This section locates the pressure at which the calculated volume per atom of TaNbSi2 (R-3m) equals 15.885 Å³, within 0.060 Å³. All runs use SevenNet-0 in SevenNet 0.13.0. The accessible settings are restricted to 0, 4, 8 and 12 GPa.

We start at 0 GPa and obtain 16.707 Å³. The value obtained so far is too high. It is known that pressure lowers the volume per atom, so the search moves to 4 GPa and obtains 16.255 Å³. Drawing a straight line through the last two results points to about 7.3 GPa. The run at 8 GPa, closest to this, gives 15.852 Å³. No further adjustment is required, as this result meets the tolerance.